**Adjusting the pressure to obtain a chosen lattice parameter a for ScAlBi2O6 (P4/mmm)**

In this section I look for the pressure that brings the lattice parameter a of ScAlBi2O6 (P4/mmm) to 3.909 Å, within 0.005 Å, with calculations done in VASP 6.6.1 at the PBE level. Only the settings 0, 4, 8 and 16 GPa were available for the runs.

I started with a run at 0 GPa, which gives 3.968 Å.

It is known that pressure usually shortens the lattice parameters. As the current value was too high, this pointed towards 4 GPa, and that run returned 3.937 Å.

Drawing a straight line through the last two results, the target would be reached at about 7.6 GPa. The closest setting available is 8 GPa, and it gives 3.908 Å.

As this falls within the allowed deviation from 3.909 Å, the search stopped here, having taken three runs in total.